# Searching crystals of space group Pmm2 for a chosen minimum optical phonon frequency

We searched 13 crystals of space group Pmm2 for one with a minimum optical phonon frequency of 42.6 cm⁻¹, within 4.0 cm⁻¹, computing the minimum optical phonon frequency of each candidate in turn with PET-OMat-S in UPET 0.3.1.

The table below lists the bulk modulus of each candidate, as known from earlier calculations.

```
candidate	bulk modulus (GPa)
TaNbAl4Co6	165.78
Al8Co3Cu3Rh2	150.23
CoNiPtRu	204.50
Cu2AgSn	90.22
Fe2Co2Ni3Pd	107.79
Al3Ga3Sb4As2	50.58
Fe3CoNi5Pt3	146.32
NbMoN2	340.71
ZnHgTeSe	42.26
MnFe2Ni4Pt	154.78
LuHfNbAl	90.68
Ta3Cr3Ga2	173.95
GaIn3Sb2As2	43.65
```

The choice is guided by earlier results for crystals of space group Pmm2, in which a higher bulk modulus mostly came with a higher minimum optical phonon frequency.

Starting with CoNiPtRu, we obtain 93.5 cm⁻¹.

Too high, so a lower bulk modulus was needed next. LuHfNbAl, with a bulk modulus of 90.68 GPa, yields 60.2 cm⁻¹.

The result exceeds the target, so the next choice was GaIn3Sb2As2, with its lower bulk modulus of 43.65 GPa. It gives 38.0 cm⁻¹.

The last two results, taken on a straight line, call for a bulk modulus near 53.39 GPa, and the best match remaining, Al3Ga3Sb4As2 with 50.58 GPa, gives 43.6 cm⁻¹.

The target, 42.6 cm⁻¹, is thus matched within the tolerance, and the search ends with this crystal after four runs.